Out of 12 crystals of the NiAs type, I looked for one with a mean nearest-neighbour distance of 2.58 Å, within 0.02 Å. Each candidate was calculated in turn using CHGNet 0.3.0 in the chgnet package. For each candidate, the known mean atomic mass is shown in the table below.

| candidate | mean atomic mass (u) |
|---|---|
| FeSi | 42.0 |
| RhSn | 110.8 |
| CoSn | 88.8 |
| IrSn | 155.5 |
| CuBi | 136.3 |
| ZrN | 52.6 |
| MnS | 43.5 |
| FeSb | 88.8 |
| FeSe | 67.4 |
| CrSe | 65.5 |
| TaN | 97.5 |
| NbS | 62.5 |

Previous results indicate that, for crystals of the NiAs type, those with a higher mean atomic mass tend to have a larger mean nearest-neighbour distance as well. I used this to select the candidates. I began with FeSe, which gives 2.54 Å. The value is below the target, so the next candidate has a higher mean atomic mass. This is FeSb (88.8 u), which gives 2.57 Å. This is within the tolerance, so this crystal is the one that was being looked for.